This search targets a band gap of 3.10 eV, within 0.09 eV, among 8 crystals of space group Cm. Each candidate is calculated separately with optB88-vdW in CP2K 2026.2. The crystal structures were relaxed beforehand with PBEsol.

For all candidates, the mean atomic mass is available beforehand:

```
candidate  mean atomic mass (u)
Nb5TeSeS2                  81.7
In4SbAs3                  100.7
Si2GeC                     35.2
B6As2PN3                   24.0
Sc3Al2BN6                  23.6
B2PN                       16.7
GaAgTeSe                   96.0
AlBN2                      16.5
```

The choice of the next candidate follows a trend seen in earlier results for crystals of space group Cm: a higher mean atomic mass mostly accompanies a smaller band gap. Starting with GaAgTeSe, we obtain a band gap of 0.00 eV. To raise the result, the search moves to a lower mean atomic mass with AlBN2 (16.5 u), which gives 3.12 eV. No further candidates need to be examined, since this crystal meets the tolerance.